# Selecting among crystals that contain iron by Debye temperature

This memo describes a search among 11 crystals that contain iron for a crystal whose Debye temperature is 289.2 K, within 9.0 K. Each candidate is calculated in turn with MACE-MPA-0 in MACE 0.3.16. The following table gives the mean nearest-neighbour distance of the candidates, based on earlier calculations.

```json
[
  {"candidate": "FeNi4Pd (P-3m1)", "mean nearest-neighbour distance (Å)": 2.529},
  {"candidate": "TiFe2C (Heusler)", "mean nearest-neighbour distance (Å)": 2.305},
  {"candidate": "Fe3Pt (Cu3Au type)", "mean nearest-neighbour distance (Å)": 2.645},
  {"candidate": "Fe2NiPt (R3m)", "mean nearest-neighbour distance (Å)": 2.556},
  {"candidate": "Mn2FeCo (Pmm2)", "mean nearest-neighbour distance (Å)": 2.443},
  {"candidate": "MgFeCo2 (P4/mmm)", "mean nearest-neighbour distance (Å)": 2.500},
  {"candidate": "AlFeMo (I4mm)", "mean nearest-neighbour distance (Å)": 2.499},
  {"candidate": "Fe3CoB4 (Pm)", "mean nearest-neighbour distance (Å)": 1.957},
  {"candidate": "Fe2Mo2N (P4/mmm)", "mean nearest-neighbour distance (Å)": 2.094},
  {"candidate": "ZrFeH2 (Cmmm)", "mean nearest-neighbour distance (Å)": 1.960},
  {"candidate": "Fe2Co4SiPb (R-3m)", "mean nearest-neighbour distance (Å)": 2.375}
]
```

Among crystals that contain iron, a larger mean nearest-neighbour distance has mostly gone together with a lower Debye temperature in earlier results, and the search uses this to choose the next candidate.

A first calculation for Mn2FeCo gives a Debye temperature of 511.4 K. Since the value is too high, the next choice is Fe3Pt, with a larger mean nearest-neighbour distance of 2.645 Å. The result is 290.9 K. With this result, the search for a crystal near 289.2 K is complete.